**Identification of a crystal with a specified ionisation energy among sheets that contain tellurium**

It is asked which of 9 sheets that contain tellurium has an ionisation energy of 5.35 eV, within 0.02 eV. The ionisation energy is calculated with PBE0@PBE in GPAW for one candidate at a time. Prior to these calculations, the structures had been relaxed with rev-vdW-DF2.

For each candidate, the band gap has already been calculated. The values are given below.

```
candidate           form  band gap (eV)
GeSnTe2     single layer           1.69
GeSnBi4Te8      2 layers           1.41
MoTe2       single layer           2.33
WMoTe4      single layer           2.26
Pb2TeSe     single layer           1.83
WTe2        single layer           2.34
MoTeSe          2 layers           1.80
CdMoTeO6        2 layers           5.21
WMoTe2Se2   single layer           2.40
```

Among sheets that contain tellurium, earlier results indicate that the ionisation energy is mostly higher where the band gap is larger. The candidates are selected with this in mind.

As the first candidate, WMoTe2Se2 is taken. Its ionisation energy comes out as 5.39 eV.

To lower the result, a crystal with a smaller band gap is required, and MoTe2, with 2.33 eV, is selected. It gives 5.36 eV.

Since this value lies within the tolerance, the crystal is identified as the one that was sought, two runs having been made in all.